### Screening crystals of space group C222_1 for a specified formation energy

Which of 10 crystals of space group C222_1 has a formation energy of −0.435 eV/atom, to within 0.090 eV/atom? To answer this, the formation energy is calculated with r2SCAN in VASP for one candidate at a time.

Earlier calculations provide the mean nearest-neighbour distance for every candidate, as given in the following table.

| candidate | mean nearest-neighbour distance (Å) |
|---|---|
| Na2MgSiO4 | 1.837 |
| SiGeO4 | 1.641 |
| AlGaInSb2P | 2.566 |
| AlIn2B2Sb5 | 2.475 |
| Hg3Te2Se | 2.738 |
| Na2ZnSiO4 | 1.834 |
| Na2HgSiO4 | 1.868 |
| Zn2CdTe3 | 2.681 |
| Na2CdSiO4 | 1.864 |
| AlGa2In2Sb5 | 2.707 |

In earlier results for crystals of space group C222_1, the mean nearest-neighbour distance and the formation energy mostly rise together, those with a larger mean nearest-neighbour distance having a higher formation energy. This serves as a guide to the choice.

The search begins with Zn2CdTe3, whose formation energy is calculated to be −0.559 eV/atom. Being too low, this value points to a crystal with a larger mean nearest-neighbour distance. Hg3Te2Se, with 2.738 Å, is calculated next and gives −0.205 eV/atom. Since the value exceeds the target, the next candidate should have a smaller mean nearest-neighbour distance. The choice falls on AlGa2In2Sb5 (2.707 Å), which gives −0.222 eV/atom. On the basis of the results obtained so far and the criterion that guided the search, the desired crystal would be expected to have a mean nearest-neighbour distance between 2.681 Å and 2.707 Å. None of the remaining candidates falls within this interval, and the search therefore ends without a match. The closest result was that of Zn2CdTe3, at −0.559 eV/atom.